Target band gap: a search among crystals of space group R3

Which of these 11 crystals of space group R3 has a band gap of 3.851 eV, to within 0.200 eV? We find out by calculating candidates one after another with PBE in FLEUR. Before these calculations, the structures were relaxed with a different method, PBEsol.

Here is the known mean atomic mass for every candidate.

```
candidate,mean atomic mass (u)
Zr3Nb3SnSb,99.1
TiZn2SnO6,39.3
Li7NbO6,17.0
YScO3,36.4
Hf3Nb3SnSb,131.8
Li2NbBiO6,41.2
Ti3Nb3SnSb,82.8
Ni3PtSi4,60.4
LiTa2AgO6,57.3
InAu4Bi,185.3
LuAl3O6,35.2
```

Earlier results for crystals of space group R3 show that a higher mean atomic mass mostly goes with a smaller band gap. We use that to guide the choice.

1. Our first run is on InAu4Bi, which gives 0.000 eV.
2. Too low. Next is Ti3Nb3SnSb, whose mean atomic mass is lower at 82.8 u, and it gives 0.000 eV.
3. Below target, so on to Li7NbO6, where the mean atomic mass is lower (17.0 u). It gives 3.852 eV.

So this is the one, and the search ends here.